## Determination of the biaxial strain in the (0001) plane that yields a target strain normal to the plane in Hf6NiSb2 (P-62m)

Using VASP at the PBEsol level, we search for the biaxial strain in the (0001) plane at which the strain normal to the plane of Hf6NiSb2 (P-62m) equals −0.95 % within 0.09 %. The available runs are restricted to settings of -1, -0.5, +0.5 and +1 %.

A first calculation is made at +0.5 %, giving −0.46 %.

The value obtained so far is too high. Since a crystal that is stretched in a plane usually gets thinner across it, the next run used +1 %, which gave −0.89 %. This falls within the tolerance, and the search is accordingly concluded.